**Results of the electron affinity search over films that contain chlorine**

Among 8 films that contain chlorine, I looked for one with an electron affinity of 3.124 eV, within 0.090 eV, calculating one at a time with r2SCAN in VASP.

For each candidate, the band gap is known from previous calculations:

| candidate | crystal structure | film | band gap (eV) |
|---|---|---|---|
| TlCl(001) | rock salt | 15.8 Å | 2.87 |
| Cs3BrCl2(11-20) | P-3m1 | 9.9 Å | 4.61 |
| CsGeBr2Cl(010) | Cm | 16.0 Å | 2.64 |
| CsAgCl2(001) | Cmcm | 5.5 Å | 3.42 |
| KClO3(010) | P2_1/m | 5.6 Å | 6.21 |
| BaClF(100) | P4/nmm | 10.9 Å | 5.66 |
| Cs2TeCl6(111) | Fm-3m | 6.0 Å | 3.05 |
| Ba2PCl(11-20) | R-3m | 4.6 Å | 1.66 |

Among films that contain chlorine, a larger band gap has mostly gone with a smaller electron affinity in earlier results. That steered which candidate I picked next. First up was TlCl(001), with a result of 2.671 eV. The value was below the target. Going to a smaller band gap meant CsGeBr2Cl(010), at 2.64 eV, which gave 3.165 eV. That matches the target of 3.124 eV, so the search among the crystals ended here after two runs.